### Target volume per atom for MgS (rock salt): search over share of S replaced by Se

At which share of S replaced by Se does the volume per atom of MgS (rock salt) reach 17.40 Å³, within 0.30 Å³? Calculations with PET-OMAD-S+D3(BJ) in UPET answer this. Calculations can be run at 0, 62.5, 75 and 100 % and at no other settings.

The search starts at 75 % with a result of 18.74 Å³. To find the direction from a result that is too high, a second run is made at 62.5 %, giving 18.41 Å³. The linear estimate from the last two runs is about 24 %. The next run uses the nearest available setting, 0 %, and gives 16.70 Å³. Between 0 % and 62.5 %, two neighbouring settings, the result passes 17.40 Å³ without either run falling within the tolerance. The best available setting is 0 %, with 16.70 Å³, and a linear estimate puts the target at about 26 %.